Tuning the strain normal to the plane of Si2GeSn (P-4m2) by biaxial strain in the (001) plane

At which biaxial strain in the (001) plane does the strain normal to the plane of Si2GeSn (P-4m2) reach 1.78 %, within 0.20 %? We answered this with calculations using PBEsol in GPAW. The available runs are restricted to -2, -1, +1 and +2 %, and intermediate settings were not computed.

We started at -1 %, which gives 0.83 %. So far the result is too low. Because a crystal that is stretched in a plane usually gets thinner across it, the search continued with -2 % and obtained 1.65 %. This lies within the tolerance around the target of 1.78 %, so the search ends after two runs.